### What biaxial strain in the (0001) plane gives KAgBr2 (P-3m1) the density we are after

We set out to find which biaxial strain in the (0001) plane gives KAgBr2 (P-3m1) a density of 4.556 g/cm³, within 0.008 g/cm³, by calculating with PBEsol in VASP. Only certain settings are open to the calculations here, namely -1.5, -0.75, 0, +0.75 and +1.5 %.

Starting at 0 %, we obtain 4.532 g/cm³.

So far the value is too low. Since stretching a crystal usually lowers its density, the next setting to try is -0.75 %, which gives 4.572 g/cm³. Neither -0.75 % nor 0 % will do, although the target of 4.556 g/cm³ sits between their results. These are neighbouring settings, so nothing in between is available. The best that can be offered is -0.75 %, at 4.572 g/cm³, while a linear estimate places the ideal setting near -0.45 %.